### Searching crystals that contain bismuth for a chosen formation energy

We looked among 12 crystals that contain bismuth for one whose formation energy came to -1.49 eV/atom, within 0.08 eV/atom, calculating one candidate after another with PBE in VASP.

For each candidate, the volume per atom was known from previous calculations. These values are collected in the following table.

```
candidate,structure,volume per atom (Å³)
Sc2TaBiN4,P-6m2,12.4
GaTlBi2,P4/mmm,29.6
La4NiCu2Bi8,I-42m,28.4
ScAlInBiO6,R3,13.7
KSn2BiO6,Amm2,14.2
YBiTeO2,I4mm,20.1
Al2Ga4Bi3P3,P-4m2,26.5
Hf5MnBi2,I4/mcm,22.0
MgBi2,P6/mmm,30.5
KSn2BiO6,Pmm2,14.1
NiBiO3,P4mm,11.8
AgBiO2,Pmc2_1,16.8
```

For crystals that contain bismuth, earlier results suggested that a larger volume per atom usually meant a higher formation energy, so the search followed that lead. First came Al2Ga4Bi3P3, and its formation energy turned out to be -0.11 eV/atom. Since the value was above the target, ScAlInBiO6 was tried next, with a smaller volume per atom of 13.7 Å³. The result was -2.18 eV/atom. Joining the last two results with a straight line suggested a volume per atom near 18.0 Å³. AgBiO2, at 16.8 Å³, was the nearest remaining choice and gave -0.69 eV/atom. According to a linear estimate, the target corresponded to a volume per atom of about 15.1 Å³. The best match left was KSn2BiO6 (Amm2), at 14.2 Å³, giving -1.51 eV/atom. With that result, the search had found its crystal after four runs.